## The pressure that gives LiScS2 (R-3m) a chosen minimum optical phonon frequency

The minimum optical phonon frequency of LiScS2 (R-3m) should come to 225.5 cm⁻¹, within 2.0 cm⁻¹. The pressure that achieves this is sought with PBEsol in GPAW. Runs are possible only at 0, 2, 4 and 8 GPa.

A first calculation at 8 GPa returns 241.1 cm⁻¹. Already at an end of the range, the first run gave a value that is too high. That leaves settings on one side only. Next is 4 GPa, which gives 224.2 cm⁻¹. Here the search ends, since the result is within the tolerance. Exactly 225.5 cm⁻¹ lies at about 4.31 GPa, interpolating between runs.